The question addressed is which share of In replaced by Al brings the formation energy of GaIn5Se6 (single layer) to -0.75 eV/atom, within 0.01 eV/atom. Answers are obtained from PET-MAD-S 1.6 calculations carried out in UPET 0.3.1. Within this study, a crystal can be evaluated at 0, 40, 60, 80 and 100 % only.

A first calculation is made at 0 % and returns -0.66 eV/atom. The first run used the extreme setting, and the value it gave is too high. Only settings on one side of the range remain, so 60 % is tried next. It gives -0.75 eV/atom. This value satisfies the tolerance, and the search therefore ends.